At which biaxial strain in the (001) plane does the mean nearest-neighbour distance of Si2N2O (Cmc2_1) come to 1.659 Å, within 0.001 Å? We answer this with calculations using LDA in VASP. Runs are possible only at -3, -2, -1 and 0 %, and the search therefore stays within this set.

We start at 0 % and obtain 1.662 Å.
So far the value is too high. We know that stretching a crystal usually moves its atoms apart. The next run therefore uses -2 % and returns 1.656 Å.
A linear estimate from the last two runs places the target near -1.0 %. We run at -1 %, the closest setting available, and obtain 1.659 Å.
This is close enough to the target of 1.659 Å, and the protocol ends after three runs.

The table that follows gives the complete list of runs, ordered as we perform them.

```json
[
  {"strain (%)": 0, "mean nearest-neighbour distance (Å)": 1.662},
  {"strain (%)": -2, "mean nearest-neighbour distance (Å)": 1.656},
  {"strain (%)": -1, "mean nearest-neighbour distance (Å)": 1.659}
]
```